### Finding the biaxial strain in the (0001) plane that gives Nb2SeO3 (P3m1) the wanted density of states near the Fermi level

The task is to find out at which biaxial strain in the (0001) plane the density of states near the Fermi level of Nb2SeO3 (P3m1) equals 1.05 states/eV per atom, within 0.01 states/eV per atom, using calculations with PBE+D3(BJ) in VASP 6.6.1. We can only run the calculations at the following settings: -3, -1.5, 0, +1.5 and +3 %. Values in between are not available.

The first run, at 0 %, gives 1.01 states/eV per atom.

That is too low, and one run alone does not tell us which way to go, so we make a second run at +1.5 %. It gives 1.00 states/eV per atom.

The last step went the wrong way, so the next run is at -3 %, on the other side. It gives 1.11 states/eV per atom.

Between -3 % and 0 % the value passes the target, so we run at -1.5 % next and get 1.05 states/eV per atom.

This result is within the tolerance, and we are done after four runs.